Among 10 films that contain aluminium, we calculate the minimum direct gap of one candidate at a time with PBEsol in the unnamed code, looking for one within 0.060 eV of 1.859 eV.

Previous calculations provide a starting point: the mean nearest-neighbour distance of each candidate, shown here.

```json
[
  {"candidate": "AlIn4Sb2P3(010)", "crystal structure": "R3m", "film": "4.3 Å", "mean nearest-neighbour distance (Å)": 2.50},
  {"candidate": "AlInSbAs(11-20)", "crystal structure": "P3m1", "film": "8.6 Å", "mean nearest-neighbour distance (Å)": 2.54},
  {"candidate": "AlInSbP(11-20)", "crystal structure": "R3m", "film": "4.2 Å", "mean nearest-neighbour distance (Å)": 2.45},
  {"candidate": "AlAuTe2(11-20)", "crystal structure": "P3m1", "film": "6.6 Å", "mean nearest-neighbour distance (Å)": 2.65},
  {"candidate": "AlAgS2(11-20)", "crystal structure": "P3m1", "film": "5.2 Å", "mean nearest-neighbour distance (Å)": 2.33},
  {"candidate": "Al3Ga2Sb5(100)", "crystal structure": "C2", "film": "14.5 Å", "mean nearest-neighbour distance (Å)": 2.67},
  {"candidate": "AlGa4P5(11-20)", "crystal structure": "R3m", "film": "3.9 Å", "mean nearest-neighbour distance (Å)": 2.28},
  {"candidate": "Al2GaAs3(11-20)", "crystal structure": "P3m1", "film": "6.0 Å", "mean nearest-neighbour distance (Å)": 2.44},
  {"candidate": "GaAlN2(110)", "crystal structure": "P4/mmm", "film": "4.1 Å", "mean nearest-neighbour distance (Å)": 2.03},
  {"candidate": "Al3Ga2SbAs4(11-20)", "crystal structure": "R3m", "film": "8.1 Å", "mean nearest-neighbour distance (Å)": 2.46}
]
```

The choice is guided by a pattern seen earlier in films that contain aluminium. Those whose mean nearest-neighbour distance is larger mostly have a smaller minimum direct gap. Our first calculation, for Al3Ga2Sb5(100), gives 0.428 eV. The value lies below the target. A crystal with a smaller mean nearest-neighbour distance should help, so AlGa4P5(11-20) (2.28 Å) is next, giving 2.022 eV. A straight line through the last two results puts the target at a mean nearest-neighbour distance of about 2.32 Å. Of the crystals left, AlAgS2(11-20) comes closest, at 2.33 Å, and it gives 1.135 eV. So the search closes without a find. To reach the target of 1.859 eV, the guiding rule and the numbers gathered so far call for a mean nearest-neighbour distance between 2.28 Å and 2.33 Å. None of the candidates left to try sits there, and the nearest value we saw was 2.022 eV, for AlGa4P5(11-20).